Finding a crystal with a set band gap among crystals of space group R-3c that contain oxygen

Which of 13 crystals of space group R-3c that contain oxygen had a band gap of 4.09 eV, within 0.20 eV? We calculated one candidate after another with WC in GPAW. Before these calculations, the crystal structures were relaxed with PBEsol. The mean atomic mass was already known for each candidate and is listed below.

| candidate | mean atomic mass (u) |
|---|---|
| LiBiO3 | 52.8 |
| LaFeO3 | 48.6 |
| CdGeO3 | 46.6 |
| LiTaO3 | 47.2 |
| Fe2O3 | 31.9 |
| LiNbO3 | 29.6 |
| Ga2O3 | 37.5 |
| Ca4PdO6 | 33.0 |
| ZnCO3 | 25.1 |
| Al2O3 | 20.4 |
| In2O3 | 55.5 |
| LiNO3 | 13.8 |
| YAlO3 | 32.8 |

In earlier results for crystals of space group R-3c that contain oxygen, the band gap was mostly smaller when the mean atomic mass was higher. The candidates were chosen with this in mind.

1. The search began with In2O3, at 1.10 eV.
2. To bring the value up, we picked Ca4PdO6, with a lower mean atomic mass of 33.0 u, and obtained 1.88 eV.
3. This was too low, so the next candidate had a lower mean atomic mass: Al2O3, at 20.4 u. It gave 6.05 eV.
4. A straight line through the last two results put the target at a mean atomic mass of about 26.3 u. Of those left, ZnCO3 came nearest, at 25.1 u, and gave 3.64 eV.

The search ended without a match. Going by the results so far and the rule that guided the search, the wanted crystal should have had a mean atomic mass between 20.4 u and 25.1 u, but none of the untried candidates fell in that range. The closest result was that of ZnCO3, at 3.64 eV.